Using PBE+D3(BJ) in VASP, we calculate the band gap of HfSe2 (CdI2 type) at several values of the number of layers until it reaches 0.347 eV, within 0.008 eV. Here the available settings are 1, 2, 3 and 4 layers, and results exist for no others.

Starting at 2 layers, the result is 0.420 eV.

The value is above the target, but one run alone does not show the direction, so we try 3 layers next and obtain 0.375 eV.

We are closer but not yet there, so the next run goes further, to 4 layers, and gives 0.352 eV.

That is close enough to the target, and the search is complete after three runs.